The aim here is to find the share of P replaced by Sb at which the Young's modulus of GaAlP2 (Cm) reaches 85 GPa, within 1 GPa. This is done with calculations using PET-OMAD-S in UPET. No settings other than 33.3, 50, 83.3 and 100 % can be used in the calculations.

The search starts at 83.3 %, where the result is 73 GPa.

This is lower than the target. To see which direction helps, a second run is made at 50 %, with a result of 85 GPa.

With this value inside the tolerance, the search is finished.